# Target lattice parameter c for Si4SnC5 (I-4m2): a search over pressure

At which pressure does the lattice parameter c of Si4SnC5 (I-4m2) come to 22.522 Å, within 0.030 Å? Calculations with PBE, run in CP2K 2026.2, are used to settle this. Calculations are limited to a fixed set of settings, namely 0, 5, 10 and 15 GPa.

The initial run is made at 0 GPa and returns 22.710 Å.

The latest result is too high. The next setting is taken from the side indicated by the fact that pressure usually shortens the lattice parameters, so the search proceeds to 5 GPa, where the value is 22.514 Å.

This result lies within the tolerance around the target of 22.522 Å, so the search stops here after two runs.

The runs, when interpolated, put the setting for exactly 22.522 Å at roughly 4.80 GPa.